### Search over biaxial strain in the (001) plane for a target density in BaSrTiPbO6 (Pmm2)

Calculations with PBE in the unnamed plane-wave code were used to establish at which biaxial strain in the (001) plane the density of BaSrTiPbO6 (Pmm2) comes to 6.445 g/cm³, with a tolerance of 0.010 g/cm³. Runs can be carried out at 0, +0.8, +1.6 and +2.4 % and at no other settings.

The first setting tested was +1.6 %, giving 6.416 g/cm³.

Because stretching a crystal usually lowers its density, a result that is too low indicates on which side the next setting lies. 0 % was therefore run, giving 6.509 g/cm³.

A linear estimate from the last two results places the target near +1.10 %. The closest available setting is +0.8 %, which gave 6.467 g/cm³.

Neither +0.8 % nor +1.6 % gives a result within the tolerance of the target, although 6.445 g/cm³ lies between the two. No further settings are available between them. The best result is 6.467 g/cm³, obtained with +0.8 %, and the target corresponds to about +1.15 % on a straight line between the two results.